**Selecting a crystal with a prescribed minimum direct gap from crystals that contain phosphorus**

To find a minimum direct gap of 5.42 eV within 0.09 eV among 10 crystals that contain phosphorus, the candidates are calculated one by one with LAK in VASP. All calculations start from structures relaxed beforehand with PBE. The mean atomic mass of each candidate is already known and is listed below.

```
candidate           mean atomic mass (u)
ZnGeP2 (I-42d)                     49.99
Ga4In2As3P3 (P3m1)                 68.85
Sr4P2O (I4/mmm)                    61.20
Ga4SbAs2P (P-42m)                  72.68
ScPO4 (I4_1/amd)                   23.32
In3AsP2 (I-4m2)                    80.22
GaAlP2 (R3m)                       39.66
Al4In4P3N5 (Pm)                    45.64
Ga4As3P (R3m)                      66.83
CdGePN (P3m1)                      57.51
```

Within crystals that contain phosphorus, earlier results link a higher mean atomic mass to a smaller value of minimum direct gap in most cases. The candidates are chosen accordingly. The first candidate is GaAlP2, with a minimum direct gap of 2.64 eV. Because the result is too low, ScPO4 is calculated next. Its mean atomic mass of 23.32 u is lower, and it yields 5.46 eV. With this result the search for a crystal matching 5.42 eV is complete.